Searching crystals of space group P4/nmm for a target volume per atom

To identify which of 12 crystals of space group P4/nmm has a volume per atom of 15.84 Å³ within 0.50 Å³, we calculate the candidates one at a time with PBE in VASP. We list the known mean atomic mass of all candidates below.

<table>
<tr><th>candidate</th><th>mean atomic mass (u)</th></tr>
<tr><td>Mg3SiO5</td><td>20</td></tr>
<tr><td>NiTc</td><td>78</td></tr>
<tr><td>TiNi</td><td>53</td></tr>
<tr><td>FeSbAsS</td><td>71</td></tr>
<tr><td>SrTiBePb2</td><td>112</td></tr>
<tr><td>LiLaTiO4</td><td>37</td></tr>
<tr><td>PrNi2As2</td><td>82</td></tr>
<tr><td>TmCoP2</td><td>72</td></tr>
<tr><td>EuZn2Ge2</td><td>86</td></tr>
<tr><td>LuNiCuGe2</td><td>88</td></tr>
<tr><td>TbFeP2</td><td>69</td></tr>
<tr><td>SrIBr</td><td>98</td></tr>
</table>

For crystals of space group P4/nmm, earlier results link a higher mean atomic mass to a larger volume per atom in most cases, which directs the search.

For SrIBr, the first candidate, we obtain a volume per atom of 39.15 Å³. This is too high, so we turn to a crystal with a lower mean atomic mass: LiLaTiO4, with 37 u, gives 12.51 Å³. The last two results place the target at a mean atomic mass of about 45 u on a straight line. Nearest among the remaining crystals is TiNi (53 u), which gave 13.72 Å³. A linear estimate from the last two points suggests a mean atomic mass near 81 u. The closest remaining candidate is PrNi2As2, at 82 u, giving 16.96 Å³. The straight line through the last two results meets the target at a mean atomic mass of about 72 u, so TmCoP2, with 72 u, comes next. It gives 15.74 Å³. This crystal therefore matches the target of 15.84 Å³, and the search stops after five runs.